Target: a minimum direct gap of 1.48 eV, give or take 0.10 eV. Candidates: 11 crystals that contain carbon. Method: rev-vdW-DF2 in Quantum ESPRESSO 7.5, one crystal per run. The table lists the formation energy of every candidate, taken from earlier calculations.

```
candidate,structure,formation energy (eV/atom)
SiC,R3m,0.2638
SiSnC2,P-3m1,0.8379
SiC,P6_3/mmc,0.2558
SiC,wurtzite,-0.2894
Si3C5,Cm,0.6270
GeSiC2,P-3m1,0.5057
SnC,wurtzite,0.7541
GeSnC2,P-6m2,1.2000
SiSnC2,P-6m2,1.0702
SiC,zinc blende,-0.2939
SnC,zinc blende,0.7533
```

The choice is guided by earlier results for crystals that contain carbon, in which a higher formation energy mostly meant a smaller minimum direct gap.

The first crystal calculated is SnC (wurtzite). Result: 0.79 eV. The result is below the target, so we move to a lower formation energy. GeSiC2 has 0.5057 eV/atom and gives 1.50 eV. So this is the crystal we were looking for.